# Search among germanium vacancies for a given defect formation energy

Sought among 10 germanium vacancies: a defect formation energy of 9.644 eV, within 0.300 eV. Candidates are calculated one at a time with PBE in GPAW 26.7.0. Known outward shifts of the neighbours of the candidates, taken from earlier calculations, are listed below.

| candidate | crystal structure | defect | mean outward shift of neighbours (Å) |
|---|---|---|---|
| Ge4SnC | P3m1 | Ge vacancy (next to 4 Ge), cell of 23 atoms | -0.61 |
| ZnCdGe2O6 | R3 | Ge vacancy (site 1 of 2), cell of 39 atoms | 0.35 |
| Si2Ge3C3 | P3m1 | Ge vacancy (site 2 of 3), cell of 31 atoms | -0.40 |
| Ge5SnN8 | F-43m | Ge vacancy (6-fold site), cell of 27 atoms | 0.15 |
| Ge3Sn | P6_3mc | Ge vacancy (next to 3 Ge and 1 Sn), cell of 31 atoms | -0.08 |
| Si4Ge2SnC3 | P3m1 | Ge vacancy (3-fold site), cell of 29 atoms | -0.47 |
| Si5Ge7 | Cm | Ge vacancy (site 7 of 7), cell of 35 atoms | -0.25 |
| Ge2SeS | – | Ge vacancy (next to 2 S and 1 Se), sheet, cell of 31 atoms | 0.32 |
| Si3Ge4Sn | P3m1 | Ge vacancy (site 4 of 4), cell of 31 atoms | -0.18 |
| Si10Ge12SnPb | P1 | Ge vacancy (site 6 of 12), cell of 23 atoms | -0.49 |

In earlier results for germanium vacancies, outward shifts of the neighbours and defect formation energies mostly rise together: a larger outward shift of the neighbours usually means a higher defect formation energy. This guides the choice.

The Ge vacancy in Ge2SeS first. Its defect formation energy comes out as 1.068 eV. Below the target, so a larger outward shift of the neighbours is tried next. The Ge vacancy in ZnCdGe2O6, at 0.35 Å, gives 9.593 eV. Match found after two runs: this crystal meets 9.644 eV within tolerance.